# Which pressure gives NbIrRu2O8 (Imm2) the wanted lattice parameter a

The aim is to find the pressure at which NbIrRu2O8 (Imm2) has a lattice parameter a of 6.4021 Å, to within 0.0040 Å. Calculations use r2SCAN+D3(BJ)-ATM in the unnamed plane-wave code. The available runs cover 0, 2.5, 5 and 10 GPa and no other settings.

The search begins at 0 GPa, which gives 6.4459 Å. The current result is too high, and pressure usually shortens the lattice parameters. The search accordingly continues with 5 GPa and obtains 6.4016 Å. That meets the target of 6.4021 Å within the tolerance. The search ends after two runs. By interpolation, the setting for exactly 6.4021 Å lies near 4.94 GPa.